The task is to find, among 12 crystals of space group Pnma, a crystal with a mean nearest-neighbour distance of 2.6678 Å, give or take 0.0300 Å. We compute the candidates one by one with WC in SIESTA.

We already have the mean atomic mass for each crystal, listed below.

| candidate | mean atomic mass (u) |
|---|---|
| PbF2 | 82 |
| TiNiSi | 45 |
| SrH2 | 30 |
| NaTi2O4 | 26 |
| SnS | 75 |
| KBaI3 | 111 |
| NiGe | 66 |
| FeS | 44 |
| CaF2 | 26 |
| PbCl2 | 93 |
| PtSi | 112 |
| TiPtSi | 90 |

Earlier results for crystals of space group Pnma show that a higher mean atomic mass mostly goes with a larger mean nearest-neighbour distance. This guides the choice.

The first candidate is TiNiSi. Its mean nearest-neighbour distance comes out as 2.3815 Å. That falls short. A higher mean atomic mass should help, so we take SnS with 75 u. It yields 2.6641 Å. That is the crystal we were after. The search ends.